## Exercise: setting the minimum direct gap of MgSiAs2 (I-42d) by changing the shear strain between [001] and [100]

We want to know at which shear strain between [001] and [100] the minimum direct gap of MgSiAs2 (I-42d) comes to 1.50 eV, allowing 0.01 eV either way. r2SCAN calculations in the unnamed plane-wave code will tell us. Keep in mind that runs exist for 0, +1.8, +3.6 and +5.4 % only.

The first run, at 0 %, gives 1.52 eV.

Our first run sat at the end of the range of settings, and its value came out too high. Only settings on one side remain, so we try +1.8 % next, which gives 1.50 eV.

We are within the tolerance now, so the search stops here after two runs.